For ZrHf3O8 (Pmm2), we seek the biaxial strain in the (100) plane that brings the density to 9.559 g/cm³, allowing a deviation of 0.020 g/cm³. The values come from UPET calculations with PET-MAD-S 1.6. Calculations are available at -1.6, -0.8, 0, +0.8 and +1.6 % and at no other settings.

At 0 %, the starting point, the result is 9.363 g/cm³. It is known that stretching a crystal usually lowers its density. Given a value that is too low, the search turns to -0.8 %, where the result is 9.454 g/cm³.

A linear estimate from the last two results puts the target near -1.72 %. The closest setting that can be used is -1.6 %, where the result is 9.550 g/cm³. With this result inside the tolerance, the search stops here, having taken three runs.

All runs described above are collected in the following table, in the order in which they were carried out.

| strain (%) | density (g/cm³) |
|---|---|
| 0 | 9.363 |
| -0.8 | 9.454 |
| -1.6 | 9.550 |